This search varies the biaxial strain in the (100) plane for Ge3Sn (P-4m2). The target is a volume per atom of 27.7 Å³, give or take 0.1 Å³. The calculations use PBE in Quantum ESPRESSO. The runs are limited to -2, -1, 0, +1 and +2 %.

A run at -2 % comes first. It gives 26.1 Å³. The current value is too low. The next setting follows from physics, because stretching a crystal usually gives it more volume. We choose -1 %. It yields 26.5 Å³. Drawing a straight line through the last two results gives about +2.0 %. The nearest setting we can use is +2 %. There the value is 27.7 Å³. The target of 27.7 Å³ is reached at +2 %, where the value is 27.7 Å³.